Which of 8 crystals of space group F222 has a formation energy of -0.5664 eV/atom, within 0.0100 eV/atom? The formation energy is calculated with PBEsol in Quantum ESPRESSO 7.5, one candidate at a time.

Earlier calculations give the following values of mean nearest-neighbour distance for the candidates:

```
candidate	mean nearest-neighbour distance (Å)
TiTaSi2Ge2	2.5685
HfTiSi4	2.5756
ZrTiSi2Ge2	2.6269
TiTaSi4	2.5301
SnPb	3.0933
TiNbSi4	2.5324
Mn4ZnCdO8	1.9233
HfCoNiSi2	2.3439
```

Among crystals of space group F222, those with a larger mean nearest-neighbour distance have mostly had a higher formation energy in earlier results, and the choice of candidates follows this.

TiNbSi4 comes first and gives -0.6679 eV/atom.

The result is too low, so ZrTiSi2Ge2 follows, with a larger mean nearest-neighbour distance of 2.6269 Å. It yields -0.5823 eV/atom.

Too low, hence a larger mean nearest-neighbour distance. SnPb, at 3.0933 Å, gives 0.0590 eV/atom.

Mean nearest-neighbour distance of the wanted crystal, as inferred from the results and the search rule: between 2.6269 Å and 3.0933 Å. No untried candidate lies in this range, so the search stops here. The closest value, -0.5823 eV/atom, belongs to ZrTiSi2Ge2.